Here we want to know what biaxial strain in the (0001) plane brings the band gap of ZnSnO3 (R32) to 2.916 eV, within a tolerance of 0.008 eV. Each step is a calculation with HSE06@PBE using GPAW. One detail to keep in mind is that the crystal structures were relaxed with PBE before these calculations were made. In this tutorial, the only settings we can run are -3.6, -2.4, -1.2 and 0 %.

As a first run, we take -1.2 %. This gives 2.819 eV. This value is below the target, and one point alone does not show the direction to move. A second run at 0 % gives 2.747 eV.

Using a straight line through the two latest results, the estimate is about -2.8 %. The closest setting we can use is -2.4 %, and it yields 2.874 eV. From the last two runs, a linear estimate puts the target at roughly -3.2 %. We take -3.6 %, the nearest available setting, and obtain 2.911 eV. That is within the tolerance of the target, so the search is finished.